We seek the thickness of a film with (110) faces at which Ge2N2O (Cmc2_1) attains a band gap of 2.59 eV to within 0.01 eV, determining it through r2SCAN calculations in VASP. In practice this question can only be addressed at 4.9, 9.8, 14.8 and 19.7 Å, since these are the only settings at which runs are possible.

At 9.8 Å, the initial calculation yields 2.49 eV.

The result falls short of the target, but one run alone does not reveal which way to move, so a further calculation at 14.8 Å follows and gives 2.59 eV.

This lies within the tolerance, and the search ended there.